Task: find which of 10 crystals of two elements has a maximum zone-centre phonon frequency without LO shift of 441.64 cm⁻¹, within 10.00 cm⁻¹. Maximum zone-centre phonon frequency without LO shift calculated one candidate at a time with PBEsol in the unnamed plane-wave code. Mean atomic mass is available for every candidate:

```
candidate,mean atomic mass (u)
V5Ru (Cmmm),59
Al6Ru (R-3),38
Nb2Au3 (I4/mmm),155
LaAg2 (P6/mmm),118
LiGa3 (Cu3Au type),54
InBi (Pmmn),162
ZrC (rock salt),52
LiAg2 (CdI2 type),74
Pd2Si (antifluorite),80
Ta3Mo5 (Im-3m),128
```

Among crystals of two elements, those with a higher mean atomic mass have mostly had a lower maximum zone-centre phonon frequency without LO shift in earlier results, so the search uses mean atomic mass as a guide. Began with Nb2Au3, which gives 203.80 cm⁻¹. This is too low, so the next candidate has a lower mean atomic mass: ZrC, with 52 u. It gives 439.88 cm⁻¹. That meets the target of 441.64 cm⁻¹, so this crystal is the one looked for. Stopped after two runs.